Which of 10 crystals that contain indium has a bulk modulus of 90.0 GPa, within 3.0 GPa? To find out, the bulk modulus is calculated with SG4 in VASP for one candidate at a time.

Values of the mean nearest-neighbour distance, known from earlier calculations, are available for all candidates and are gathered below.

\begin{tabular}{lrr}
\hline
candidate & structure & mean nearest-neighbour distance (Å) \\
\hline
In2SbAs & Pmn2\_1 & 2.68 \\
AlInO2 & I4mm & 1.98 \\
InCdAsTe & R3m & 2.67 \\
Ga2In5N7 & R3m & 2.06 \\
Ga3InSb4 & P-43m & 2.67 \\
InSb & zinc blende & 2.82 \\
AlIn3O4 & Amm2 & 2.01 \\
InCu2BSe4 & I-4 & 2.22 \\
InO & I4/mmm & 2.20 \\
In4GeSb2Te & I-42m & 2.70 \\
\hline
\end{tabular}

Within crystals that contain indium, earlier results show the bulk modulus mostly falling as the mean nearest-neighbour distance rises, so that a larger mean nearest-neighbour distance points to a lower bulk modulus. This guides the selection.

We begin with Ga3InSb4, which gives 49.1 GPa. This is too low, so a crystal with a smaller mean nearest-neighbour distance comes next: InCu2BSe4, with 2.22 Å. It gives 78.5 GPa. Fitting a straight line to the last two results gives about 2.04 Å as the mean nearest-neighbour distance for the target. With 2.06 Å, Ga2In5N7 is the nearest candidate left, and it comes out at 144.5 GPa. The linear estimate from the last two results is a mean nearest-neighbour distance of about 2.19 Å. Closest to this among those left is InO at 2.20 Å, giving 91.0 GPa. With this result inside the tolerance, the search among the crystals stops here.